### Search over biaxial strain in the (10-10) plane for a target mean nearest-neighbour distance of Na2Sb4O11 (R-3c)

The question addressed is at which biaxial strain in the (10-10) plane the mean nearest-neighbour distance of Na2Sb4O11 (R-3c) reaches 2.0375 Å, within 0.0003 Å. This is answered by r2SCAN calculations in VASP 6.6.1. For this question, results can be obtained at -1, 0, +1 and +2 % only.

A first run was made at 0 %, giving 2.0342 Å. The value obtained so far is too low. Since stretching a crystal usually moves its atoms apart, the next run is made with +2 %, which gives 2.0373 Å. The result lies within the tolerance of the target, and no further runs are made. In total, two runs were required.